Adjusting biaxial strain in the (100) plane to reach a specified in-plane stress in TlTe (I4/mcm)

Target: an in-plane stress of -0.742 GPa (tolerance 0.090 GPa) for TlTe (I4/mcm), to be reached by adjusting the biaxial strain in the (100) plane. Method PBE, code VASP. Calculations are limited to -2, -1, +1 and +2 %.

A first calculation at +1 % yields 0.445 GPa. The search moves to -2 %, because the value is too high and more stretching needs more tensile stress. At -2 % the result is -0.924 GPa. Since the results at -2 % and +1 % bracket the target, a run at -1 %, between them, comes next. It yields -0.466 GPa. Between the neighbouring settings -2 % and -1 % the result passes through -0.742 GPa, yet neither is within tolerance. The nearer of the two is -2 %, giving -0.924 GPa. The linear estimate for the target is about -1.6 %.